Target: a volume per atom of 11.026 Å³ within 0.300 Å³, among 11 crystals that contain aluminium. Each candidate is calculated in turn with r2SCAN in GPAW 26.7.0. The table gives the mean atomic mass, already known, for every candidate.

```
candidate,mean atomic mass (u)
AlPd (CsCl type),66.70
MgAlAu2 (P6_3/mmc),111.31
AlB3N4 (P-43m),14.43
Al3In3Sb4P2 (P3m1),81.20
Hf3Nb3Al2C4 (P3m1),76.35
Al3NiPtMo (Amm2),71.78
AlInO3 (R3c),37.96
TiNb3Al2Rh6 (P-3m1),83.17
NbAl (P4/mmm),59.94
TiAl3 (Pmm2),32.20
LaAlO3 (cubic perovskite),42.78
```

The choice is guided by earlier results for crystals that contain aluminium: where the mean atomic mass is higher, the volume per atom is mostly larger as well.

Hf3Nb3Al2C4 comes first and gives 14.324 Å³.

Since the value is too high, the search moves to a lower mean atomic mass: NbAl (59.94 u), giving 16.678 Å³.

Contrary to the rule of thumb, the value for NbAl departs from the target. Other factors than mean atomic mass matter, and the search goes on. Since the value is too high, the search moves to a lower mean atomic mass: AlInO3 (37.96 u), giving 10.228 Å³.

By a straight line through the last two results, the target lies at a mean atomic mass of about 40.68 u. LaAlO3 (42.78 u) is nearest and yields 10.923 Å³.

This crystal meets the target 11.026 Å³ within the tolerance and ends the search after four runs.